Target: a band gap of 4.22 eV, within 0.20 eV, among 8 crystals that contain magnesium. Candidates are calculated sequentially with PBEsol in SIESTA. All structures were first relaxed with rev-vdW-DF2 and then used unchanged in the calculations. For all candidates, the mean atomic mass is available in advance:

| candidate | structure | mean atomic mass (u) |
|---|---|---|
| MgP2H8 | P-3m1 | 9 |
| MgB2H8 | P-3m1 | 5 |
| MgAl2H8 | P-3m1 | 8 |
| MgIn2H8 | P-3m1 | 24 |
| Mg5CdS6 | Cmm2 | 36 |
| MgGa2H8 | P-3m1 | 16 |
| MgSnO2 | Pm | 44 |
| MgGeO2 | P4mm | 32 |

The choice of candidate is guided by earlier results for crystals that contain magnesium: in these, the mean atomic mass and band gap mostly move in opposite directions, so a higher mean atomic mass points to a smaller band gap.

The calculation for MgGeO2, the first candidate, yields a band gap of 1.07 eV. Since the value is too low, MgB2H8 is tried next because of its lower mean atomic mass of 5 u. Its result is 4.43 eV. A straight line through the last two results puts the target at a mean atomic mass of about 7 u. Of the remaining candidates, MgAl2H8 comes closest (8 u), and it gives 4.17 eV. The value is close enough to 4.22 eV, so this is the crystal required.